The task is to find, among 10 crystals of three elements, a crystal with a density of 7.93 g/cm³, to within 0.20 g/cm³. Each candidate is calculated separately with PBEsol in VASP.

Each candidate comes with a known mean atomic mass, as listed here.

| candidate | mean atomic mass (u) |
|---|---|
| Zn2SeS (Pm) | 60.45 |
| Ni3Cu3Si2 (Pmm2) | 52.86 |
| PbZrO3 (P4mm) | 69.28 |
| Sn3PbTe4 (Pm-3m) | 134.22 |
| ZrHf2O6 (Immm) | 60.47 |
| Mn2FeCo5 (I4/mmm) | 57.55 |
| YAsO4 (I4_1/a) | 37.97 |
| K2PdC2 (P-3m1) | 41.73 |
| SiGe3O8 (P3m1) | 31.16 |
| Mg10AlAs (Amm2) | 28.75 |

Among crystals of three elements, a higher mean atomic mass has mostly gone with a higher density in earlier results. This helps us decide which candidate to try. The first candidate is Mn2FeCo5, which gives 8.66 g/cm³. We are above the target, so the next crystal should have a lower mean atomic mass. Ni3Cu3Si2 fits, with 52.86 u, and gives 8.04 g/cm³. This is within the tolerance of the target, so this crystal is the one we were looking for.